Goal: among 10 crystals of four elements, find one with a mean nearest-neighbour distance of 2.624 Å (tolerance 0.030 Å). Each candidate is calculated separately in UPET at the PET-OMat-S level.

Known mean atomic masses of the candidates:

<table>
<tr><th>candidate</th><th>structure</th><th>mean atomic mass (u)</th></tr>
<tr><td>InB3P2N2</td><td>P3m1</td><td>29.7</td></tr>
<tr><td>BaSrNb2O6</td><td>P4/mmm</td><td>50.7</td></tr>
<tr><td>GaAgBrN</td><td>R3m</td><td>67.9</td></tr>
<tr><td>GaIn3Te2Se2</td><td>F222</td><td>103.4</td></tr>
<tr><td>Si4GeSn3C8</td><td>R3m</td><td>39.8</td></tr>
<tr><td>Na2Re2AsP</td><td>P4mm</td><td>87.4</td></tr>
<tr><td>Ni2Cu3Au4Sn3</td><td>P3m1</td><td>121.0</td></tr>
<tr><td>Al8Fe4Co3Ni</td><td>Pm-3m</td><td>42.2</td></tr>
<tr><td>Ti3Nb3Al2C4</td><td>P-3m1</td><td>43.7</td></tr>
<tr><td>LaSmCrGa6</td><td>F-43m</td><td>84.4</td></tr>
</table>

For crystals of four elements, earlier results link a higher mean atomic mass with a larger mean nearest-neighbour distance in most cases. Candidates are picked with this in mind. Run 1 is Al8Fe4Co3Ni. Result: 2.464 Å. To bring the value up, BaSrNb2O6 is chosen (mean atomic mass 50.7 u, higher). Result: 2.229 Å. The rule of thumb fails for BaSrNb2O6: its result lies further off. The mean atomic mass is only a rough guide. To bring the value up, Na2Re2AsP is chosen (mean atomic mass 87.4 u, higher). Result: 2.642 Å. It meets the target of 2.624 Å. This is the crystal sought.